We searched for the pressure that brought the volume per atom of AlGa2BAs4 (Pm) to 20.52 Å³, to within 0.07 Å³, using PBE calculations in GPAW 26.7.0. Only a fixed set of settings was available for the simulations: 0, 1.5, 3 and 6 GPa.

The first run, at 0 GPa, gave 21.09 Å³. With the current value too high, the search drew on a basic fact: pressure lowers the volume per atom. Following it, the next run was made at 1.5 GPa and gave 20.69 Å³.

The result moved toward the target without reaching it, so the search continued to 3 GPa, which gave 20.32 Å³. The search ended without a match. Between 1.5 GPa and 3 GPa, adjacent in the list of settings, the result passed through 20.52 Å³, but neither run was close enough. The nearer result belonged to 1.5 GPa, at 20.69 Å³. Drawing a straight line between the two suggested the target would be reached at roughly 2.2 GPa.